### Setting the in-plane stress of AlPt3 (Cu3Au type) by adjusting the biaxial strain in the (111) plane

Here I determine the biaxial strain in the (111) plane at which AlPt3 (Cu3Au type) reaches an in-plane stress of -9.072 GPa, within 0.800 GPa, by calculation with optB88-vdW in VASP. Runs are only possible at -2, -1, +1 and +2 %.

A first run at -1 % yields -4.138 GPa. So far the value is too high. From physics, more stretching needs more tensile stress. I therefore continue with -2 %, and the result is -8.979 GPa. With this I have met the target of -9.072 GPa after two runs.